Locating a chosen maximum lasting d-shell moment among crystals of space group P4/mmm

This search looks for a maximum lasting d-shell moment of 0.95 μB, within 0.10 μB, among 15 crystals of space group P4/mmm. Each candidate is calculated in turn with PBEsol+DMFT in w2dynamics 1.1.5 on the bands of Quantum ESPRESSO 7.5. Structural relaxation preceded these calculations and used r2SCAN. The calculations assume a paramagnet at 600 K.

The table gives the maximum instantaneous d-shell moment of the candidates, taken from earlier calculations.

| candidate | max. instantaneous moment of a d shell (μB) |
|---|---|
| GaNi5As | 1.0 |
| Sr2Ti2O5 | 1.3 |
| In2Rh | 1.1 |
| TiAl2Ni | 1.7 |
| CoPt | 1.9 |
| SrMn3O4 | 4.8 |
| CaCuO2 | 0.8 |
| HfZnPd6 | 0.6 |
| SrCuO2 | 0.8 |
| TiAlAg2 | 1.8 |
| TiCrN2 | 2.8 |
| MnNi6Sn | 3.7 |
| In4CoPd | 1.4 |
| MgNbPt2 | 1.7 |
| Ta3WMo2 | 1.7 |

Earlier results for crystals of space group P4/mmm show that a larger maximum instantaneous d-shell moment mostly goes with a larger maximum lasting d-shell moment. This trend guides the choice of candidates.

We start with SrMn3O4, which gives 4.75 μB.

The value lies above the target, so we move to a smaller maximum instantaneous d-shell moment. TiAlAg2 has 1.8 μB and gives 0.63 μB.

The last two results define a straight line. It meets the target at a maximum instantaneous d-shell moment of roughly 2.0 μB. We take CoPt (1.9 μB), the nearest candidate left, and obtain 1.41 μB.

The search ends without a match. The results so far and the search rule place the wanted crystal at a maximum instantaneous d-shell moment between 1.8 μB and 1.9 μB. No untried candidate has a maximum instantaneous d-shell moment in that range. The closest result was that of TiAlAg2, at 0.63 μB.